Of 14 crystals that contain aluminium, one was sought with a maximum zone-centre phonon frequency without LO shift of 320.2 cm⁻¹, within 30.0 cm⁻¹. The maximum zone-centre phonon frequency without LO shift was calculated candidate by candidate, using PET-OMat-S in UPET. The table below records the volume per atom of the candidates, taken from earlier calculations.

| candidate | volume per atom (Å³) |
|---|---|
| AlGa2BiP4 (Pm) | 23.182 |
| Al5FeCu4 (P4/mmm) | 12.886 |
| NbAl3C4 (Cmmm) | 10.241 |
| V2Al (P4_2/mnm) | 14.027 |
| AlC2N (Pmm2) | 8.350 |
| Al5GaInAs7 (Cm) | 24.343 |
| LaAl4 (I4/mmm) | 21.303 |
| HfAlPd (half-Heusler) | 19.841 |
| AlCd3 (P-6m2) | 21.542 |
| Ti2AlCu (I4/mmm) | 15.205 |
| SrCaAl7Ge (P4mm) | 21.624 |
| Al2GaAsN4 (I-42m) | 12.132 |
| NbAlB4 (Pmmm) | 8.963 |
| AlGaInAs3 (Pmm2) | 25.557 |

The next candidate was chosen using earlier results for crystals that contain aluminium, in which a larger volume per atom mostly came with a lower maximum zone-centre phonon frequency without LO shift.

1. First candidate: Al2GaAsN4. Its maximum zone-centre phonon frequency without LO shift came out as 621.6 cm⁻¹.
2. The last result was above the target. Next was HfAlPd, chosen for its larger volume per atom of 19.841 Å³, and it gave 225.0 cm⁻¹.
3. Since the value was too low, the next candidate needed a smaller volume per atom. Ti2AlCu, at 15.205 Å³, was run and gave 355.0 cm⁻¹.

Stopped the search after three runs. The results and the search rule placed the volume per atom of the wanted crystal between 15.205 Å³ and 19.841 Å³. No remaining candidate had a volume per atom in that range. The closest was Ti2AlCu, with 355.0 cm⁻¹.